Among 12 crystals of four elements, we look for a minimum direct gap of 2.87 eV. A deviation of up to 0.20 eV is accepted. Candidates are calculated one by one with TASK, using GPAW. The structures used here come from an earlier relaxation with r2SCAN.

The table below gives the mean atomic mass of all candidates. These values are known beforehand.

\begin{tabular}{lrr}
\hline
candidate & structure & mean atomic mass (u) \\
\hline
Zn5HgTe5S & P3m1 & 100 \\
SiGeSn2O8 & I-4m2 & 39 \\
Ti2SiGeO8 & I-4m2 & 27 \\
Mg2HfGeO6 & R3 & 40 \\
HfSi2PbO8 & Imm2 & 47 \\
Ge2Sb2Te4Se & Cm & 109 \\
Hf2SnPbO6 & Amm2 & 78 \\
Hf2SiGeO8 & I-4 & 49 \\
Ca2Mg4Bi3As & P3m1 & 88 \\
GaCuSiSe4 & I-4 & 68 \\
Ba2MgWO6 & Fm-3m & 58 \\
Zn2BeTeSe2 & P3m1 & 71 \\
\hline
\end{tabular}

In crystals of four elements, mean atomic mass and minimum direct gap mostly move in opposite directions: a higher mean atomic mass goes with a smaller minimum direct gap. Earlier results show this, and we use it here.

We calculate Ge2Sb2Te4Se first. It gives 0.57 eV. The result is below the target. Next: a crystal with a lower mean atomic mass, namely Zn2BeTeSe2 (71 u). Result: 2.73 eV. So the search ends with this crystal, close enough to 2.87 eV.